# Finding a crystal with a chosen surface energy among films that contain lithium

Candidates are calculated one after another until one has a surface energy of 0.266 J/m², within 0.040 J/m². The pool holds 11 films that contain lithium. The method is CHGNet 0.3.0 in the chgnet package.

The table below lists one value per candidate. That value is the mean nearest-neighbour distance, taken from earlier calculations.

| candidate | crystal structure | film | mean nearest-neighbour distance (Å) |
|---|---|---|---|
| Li2VAlO4(100) | Pmmn | 6.0 Å | 1.87 |
| LiCoO2(11-20) | R-3m | 5.7 Å | 1.90 |
| Li2PdO2(010) | Immm | 5.7 Å | 1.97 |
| LiGaTe2(110) | I-42d | 6.8 Å | 2.60 |
| Li3PS4(100) | I-42m | 8.3 Å | 2.16 |
| Li2TiCoO4(010) | C2/m | 5.9 Å | 1.92 |
| LiNbS2(11-20) | P6_3/mmc | 5.0 Å | 2.43 |
| LiSiNO(100) | Pca2_1 | 7.9 Å | 1.70 |
| LiScS2(11-20) | P-6m2 | 4.3 Å | 2.47 |
| LiAlO2(11-20) | R-3m | 4.2 Å | 1.87 |
| LiTaO3(11-20) | R3c | 7.7 Å | 1.92 |

Among films that contain lithium, a larger mean nearest-neighbour distance mostly goes with a lower surface energy. This rule comes from earlier results. It is used to pick the next candidate.

Candidate one is Li2TiCoO4(010). The calculated value is 0.679 J/m². This is above the target. The next candidate should have a larger mean nearest-neighbour distance. The choice is Li3PS4(100) (2.16 Å), which gives 0.238 J/m². This crystal meets the target of 0.266 J/m². The search ends here.